**Finding the biaxial strain in the (11-20) plane that gives Ba2TeO (R-3m) a chosen minimum direct gap**

At which biaxial strain in the (11-20) plane does the minimum direct gap of Ba2TeO (R-3m) come to 1.50 eV, within 0.01 eV? We answer this with PBE calculations in Quantum ESPRESSO 7.5. The available settings are -0.75, 0, +0.75 and +1.5 %. No others can be used.

The first run is at 0 %. It gives 1.56 eV. The value is too high. With one run, the direction is unclear. We add a run at -0.75 %, with result 1.57 eV. The step made things worse. We go the other way, to +1.5 %. This gives 1.44 eV. The linear estimate from the last two runs is about +0.46 %. We run the nearest setting, +0.75 %. The result is 1.50 eV. The target of 1.50 eV is met within the tolerance. The search stops here.

Each run described above appears once in the next table. The rows follow the order of the calculations.

```
strain (%)  minimum direct gap (eV)
0                              1.56
-0.75                          1.57
1.5                            1.44
0.75                           1.50
```